The question here is at which biaxial strain in the (0001) plane the minimum direct gap of W3MoSeS7 (P3m1) reaches 0.903 eV, within 0.020 eV. It is answered with PBE+D3(BJ) calculations in GPAW. For this question the available runs cover -1, 0, +1 and +2 % only.

At 0 %, the starting point, the calculation yields 1.029 eV. That is above the target, but one run alone does not reveal the direction to take. A second run at +1 % yields 0.907 eV. This meets the target of 0.903 eV within the tolerance, and the search is complete.